Target: formation energy of −0.18 eV/atom (tolerance 0.02 eV/atom). Candidates: 10 crystals of four elements. Method: LDA, SIESTA, one candidate per run.

Each candidate is listed with its known mean atomic mass.

```
candidate	mean atomic mass (u)
GaInAsP (R3m)	72.61
AlGaIn4Sb6 (Cm)	107.21
NbSbP2Cl2 (P-6m2)	57.92
Li2Ga2TeSe3 (P3m1)	64.73
MnZnCdS3 (Imm2)	54.82
Ge2Sb4Te7Se (Pm)	114.61
Mg2HgAsP (P3m1)	71.02
TiPt7Si5Ge3 (Pm)	110.73
AuGe2SbTe5 (P3m1)	122.44
MgZnGeSb2 (P-6m2)	81.17
```

Earlier results for crystals of four elements show that those with a higher mean atomic mass mostly have a higher formation energy. This guides the choice of candidates.

MgZnGeSb2 is calculated first. Result: 0.10 eV/atom. Above target. A candidate with a lower mean atomic mass is taken: MnZnCdS3, mean atomic mass = 54.82 u, giving −0.59 eV/atom. A straight line through the last two results puts the target at a mean atomic mass of about 70.48 u. Of the candidates left, Mg2HgAsP comes nearest, at 71.02 u, and it gives −0.42 eV/atom. The value is too low. GaInAsP, whose mean atomic mass is higher at 72.61 u, is calculated next and gives −0.23 eV/atom. No untried candidate has a mean atomic mass in the interval from 72.61 u to 81.17 u, which is where the results so far and the search rule place the wanted crystal. The search therefore ended without finding it. The closest result was −0.23 eV/atom, obtained for GaInAsP.